Among 11 crystals of space group R-3m, a crystal with a linear thermal expansion coefficient at 300 K of 11.2 ×10⁻⁶/K within 0.7 ×10⁻⁶/K is sought. The candidates are calculated one after another with PET-OMAD-S in UPET. Values of the Debye temperature are available from earlier calculations for all candidates and are collected in the table below.

| candidate | elastic Debye temperature (K) |
|---|---|
| LuY2B6 | 675 |
| Al2SbP | 347 |
| LuOF | 463 |
| ScGaIn2N4 | 533 |
| Li3Ga2 | 389 |
| Al4C3 | 871 |
| ZrHf2B6 | 709 |
| RbLuSe2 | 219 |
| Ba2PCl | 199 |
| ZrTiN2 | 685 |
| Hf2TiB6 | 751 |

Earlier results for crystals of space group R-3m show that those with a higher Debye temperature mostly have a smaller linear thermal expansion coefficient at 300 K. This trend was used to guide the choice of candidates. A value of 7.7 ×10⁻⁶/K is found for the first candidate, ZrTiN2. The result lies below the target. Accordingly, ScGaIn2N4, whose Debye temperature of 533 K is lower, is calculated next and gives 12.1 ×10⁻⁶/K. This result is too high, so a crystal with a higher Debye temperature is taken next: LuY2B6, with a Debye temperature of 675 K. It gives 11.1 ×10⁻⁶/K. This crystal meets the target within the tolerance and is thus the one being looked for.